Of 12 films that contain gallium, which reaches an ionisation energy of 6.66 eV, within 0.08 eV? Calculations with LDA in GPAW answer this, one candidate at a time. Before these calculations, each structure was relaxed with PBEsol. The table gives the band gap of every candidate from earlier calculations.

```
candidate         crystal structure                     film  band gap (eV)
GaInSbP(11-20)                 P3m1                    6.3 Å          0.216
GaNO4(100)                      I-4                    9.1 Å          3.072
LiGaO2(001)                P4_12_12                    9.6 Å          2.609
Ga3InO6(100)                      –  12 Å, In at the surface          2.099
AlGaInP3(11-20)                P3m1                    7.9 Å          1.250
Al2GaP2N(100)                  Imm2                    5.4 Å          0.203
Ga3AsP2(010)                     Cm                    5.8 Å          0.297
Al2GaAs2P(11-20)               P3m1                    7.9 Å          1.073
GaIn2P3(100)                  I-4m2                    4.0 Å          1.411
AlGaAsP(11-20)                    –    8 Å, P at the surface          1.098
Ga2InP3(100)                  I-4m2                    3.9 Å          1.505
GaTlAsP(11-20)                 P3m1                    8.2 Å          0.968
```

Within films that contain gallium, earlier results show band gap and ionisation energy mostly rising together, a larger band gap with a higher ionisation energy. This guides the search. For GaTlAsP(11-20), the first candidate, the ionisation energy is 5.20 eV. The value falls short of the target, so the next candidate has a larger band gap. LiGaO2(001), at 2.609 eV, gives 6.66 eV. That is close enough to the target, and this crystal is the one looked for.